## Tuning the density of ZnSn3O4 (I4mm) by strain along [001] under uniaxial stress

Which strain along [001] under uniaxial stress gives ZnSn3O4 (I4mm) a density of 6.05 g/cm³? The tolerance is 0.01 g/cm³. Runs with r2SCAN+D3(BJ) in the unnamed code settle this. The permitted settings are -2, -1, 0, +1 and +2 %. Runs at other settings are not possible.

Starting at 0 % gives a value of 6.03 g/cm³.
The value so far is too low. It is known that stretching a crystal usually lowers its density. The next setting is chosen on the side this points to. That setting is −2 %. It gives 6.14 g/cm³.
The results at −2 % and 0 % bracket the target. A run at −1 % lies between them. Its value is 6.08 g/cm³.
No available setting meets the target of 6.05 g/cm³. The two neighbouring settings −1 % and 0 % bracket it. Both results fall outside the tolerance. The nearest is 0 %, which gives 6.03 g/cm³. Linear interpolation puts the target near −0.4 %.

Every run is listed in the table that follows. The rows keep the order in which the runs were made.

| strain (%) | density (g/cm³) |
|---|---|
| 0 | 6.03 |
| −2 | 6.14 |
| −1 | 6.08 |